Among 14 crystals of space group R-3, we look for one with a band gap of 2.46 eV, within 0.20 eV. The band gap is calculated with PBE using Quantum ESPRESSO, for one candidate after another. These calculations start from structures that had been relaxed with PBEsol, not with the method used for the values themselves.

The following table lists the candidates together with their mean atomic mass, which is already known.

| candidate | mean atomic mass (u) |
|---|---|
| AlCoO3 | 26.78 |
| AgBiO3 | 72.97 |
| YCu3Te3 | 94.62 |
| Li8PbO6 | 23.91 |
| MgNi4S6 | 41.04 |
| Li2TaNbSe6 | 76.16 |
| Al10CoMo | 35.39 |
| Sc2GaInO6 | 37.04 |
| LiBrF6 | 25.10 |
| IClO | 59.45 |
| TlSbO3 | 74.83 |
| Sc3BiO6 | 43.98 |
| FeNi3S8 | 40.70 |
| LiAsF6 | 24.48 |

The choice is guided by earlier results for crystals of space group R-3. In these, a higher mean atomic mass mostly comes with a smaller band gap.

The first candidate is MgNi4S6, with a band gap of 0.00 eV.

As the value falls short of the target, a crystal with a lower mean atomic mass is chosen next. This is Li8PbO6, at 23.91 u, and the result is 2.58 eV.

This crystal therefore meets the target, and the search stops after two runs.